The question here is what pressure brings the mean nearest-neighbour distance of TaNbO4 (Pmmm) to 1.989 Å, within 0.001 Å. Runs with r2SCAN in VASP are used to find it. Within this data set, results can only be looked up at 0, 3, 6 and 9 GPa.

The first setting tried is 0 GPa, and the result is 2.005 Å. So far the value is too high. It is known that pressure usually brings the atoms closer together. This points to 3 GPa as the next setting, and the run there gives 1.996 Å. From a straight line through the last two points, the target lies at about 5.3 GPa. The run at 6 GPa, which is closest to that, gives 1.988 Å. The result is within the tolerance, so the search stops here.